A target elastic constant C12 among crystals of space group R3m that contain phosphorus

Among 10 crystals of space group R3m that contain phosphorus, we look for an elastic constant C12 of 47.37 GPa with a tolerance of 0.60 GPa. The elastic constant C12 of each candidate is calculated with PET-OMat-S+D3(BJ) in UPET, one at a time. The table below lists the formation energy for each candidate. These values come from earlier calculations.

```
candidate   formation energy (eV/atom)
AlGa4As3P2                       -0.35
AlGa4P5                          -0.44
Ga4In3P7                         -0.28
Ga3In2P5                         -0.28
AlGa2In2P5                       -0.32
Al5As2P3                         -0.50
In4As3P                          -0.17
InBSbP                            0.12
Al2Ga2InP5                       -0.41
Ti2AlNi2P                        -0.68
```

Earlier results for crystals of space group R3m that contain phosphorus show that those with a higher formation energy mostly have a lower elastic constant C12. This rule guides the choice of the next candidate.

Candidate 1 is In4As3P, with a calculated elastic constant C12 of 37.34 GPa.

This is too low, so the next candidate should have a lower formation energy. We take Ga4In3P7, whose formation energy is -0.28 eV/atom. It gives 45.55 GPa.

The value is short of the target, so a crystal with a lower formation energy comes next. For AlGa2In2P5, with -0.32 eV/atom, the result is 47.55 GPa.

No further crystals need to be checked, because this result is within the tolerance. This crystal is the one that was looked for.